The target is a mean nearest-neighbour distance of 2.404 Å, within 0.020 Å. There are 11 crystals that contain indium to choose from. Candidates are calculated one by one, using PBEsol in VASP. The table lists the mean atomic mass of each candidate. These values are already known.

| candidate | structure | mean atomic mass (u) |
|---|---|---|
| Ga2InSb3 | Cm | 103.3 |
| GaIn4As5 | R3m | 90.4 |
| Al5Ga2InSb2As6 | Pm | 67.6 |
| InAu3Sb | P2/m | 165.5 |
| AlGa2InAs2N2 | Pmm2 | 57.4 |
| MnAlIn | Fmmm | 65.6 |
| La3InO | Pm-3m | 109.5 |
| InBi3Se2O4 | Amm2 | 96.4 |
| Ti3In | Cu3Au type | 64.6 |
| AlGaIn2As4 | P3m1 | 78.3 |
| Ga3InAsP3 | P3m1 | 61.5 |

Among crystals that contain indium, a higher mean atomic mass mostly goes with a larger mean nearest-neighbour distance. Earlier results show this. We use it to pick the next candidate.

La3InO is calculated first. The result is 2.712 Å.

The result is above the target. A crystal with a lower mean atomic mass is needed. Ga3InAsP3 has a mean atomic mass of 61.5 u, and it gives 2.394 Å.

The value lies within the tolerance. The crystal we wanted has been found.